Looking through crystals that contain barium for a given band gap

Our task is to find, among 14 crystals that contain barium, a crystal with a band gap of 0.9 eV, within 0.2 eV. Each candidate gets its own PBEsol calculation in Quantum ESPRESSO.

The table below collects the formation energy of each candidate, as earlier calculations give it.

| candidate | structure | formation energy (eV/atom) |
|---|---|---|
| Ba2ZnB2O6 | R-3m | -2.56 |
| BaAlGeF | P4/nmm | -1.75 |
| BaHf2SnO6 | Pmm2 | -3.03 |
| BaMoO4 | I4_1/a | -2.61 |
| Ba3SeS2 | P-3m1 | -2.11 |
| BaBi3 | Cu3Au type | -0.52 |
| Ba3SrSn4O12 | Im-3m | -2.26 |
| BaZr2O5 | C2/m | -3.36 |
| BaSrHN | Cm | -0.64 |
| BaCaBr2F2 | R3m | -3.01 |
| Ba3Al3SiGe2H3 | R3 | -0.54 |
| BaMnSbP | I4/mmm | -0.71 |
| BaSrCd4Si4 | Cm | -0.20 |
| Ba2FeF6 | I4/mmm | -3.19 |

If we look at earlier results for crystals that contain barium, a higher formation energy mostly comes with a smaller band gap. We choose the next candidate with that in mind. We start with BaAlGeF, and its band gap comes out at 0.0 eV. Too low. We move to a lower formation energy and take Ba3SrSn4O12, whose formation energy is -2.26 eV/atom. It gives 0.8 eV. This crystal meets 0.9 eV, and we need to look no further.